Search over biaxial strain in the (11-20) plane for a given minimum optical phonon frequency in NaS (P6_3/mmc)

The aim is to find the biaxial strain in the (11-20) plane at which the minimum optical phonon frequency of NaS (P6_3/mmc) comes to 54 cm⁻¹, within 1 cm⁻¹, using PBEsol calculations in VASP 6.6.1. Calculations can be carried out only at the following settings: -3, -1.5, 0, +1.5 and +3 %.

A first run at 0 % yields 65 cm⁻¹. Too high so far. With only one run the direction is unknown, so +1.5 % is tried next and gives 60 cm⁻¹.

The last two runs, joined by a straight line, put the target near +3.3 %. +3 % is the closest available setting and gives 54 cm⁻¹. This meets the target of 54 cm⁻¹ within the tolerance, and no further runs are needed after three runs.